# Tuning the volume per atom of ReMoO6 (P4/mmm) by strain along [100] under uniaxial stress

The aim was to find the strain along [100] under uniaxial stress at which the volume per atom of ReMoO6 (P4/mmm) reached 13.467 Å³, within 0.020 Å³. This was done with PBEsol calculations in the unnamed code. Runs were possible at -2, -1, 0, +1 and +2 % and at no intermediate or further settings.

The first run, at 0 %, gave 13.359 Å³.

At this stage the result was too low. It is known that stretching a crystal usually gives it more volume, so the search moved to +2 %. There the value was 13.588 Å³.

A straight line through the last two runs reached the target at about +0.9 %. The nearest available setting was +1 %, which gave 13.473 Å³.

This met the target within the tolerance, which concluded the search.